Target: an in-plane stress of -2.019 GPa (tolerance 0.400 GPa) for SrHfRu4Si4 (C2/m), adjusted through the biaxial strain in the (010) plane. Method: PBEsol, VASP. The computed settings are restricted to -1.6, -0.8, +0.8 and +1.6 %.

A first run was made at -1.6 %. It gives -4.388 GPa. It is known that more stretching needs more tensile stress. As the value so far is too low, the next run used +0.8 % and yielded 1.987 GPa. From a straight line through the previous two runs, the target is expected at about -0.71 %. The next run was therefore made at -0.8 % and gives -2.131 GPa. This is within the tolerance, and the search ends after three runs.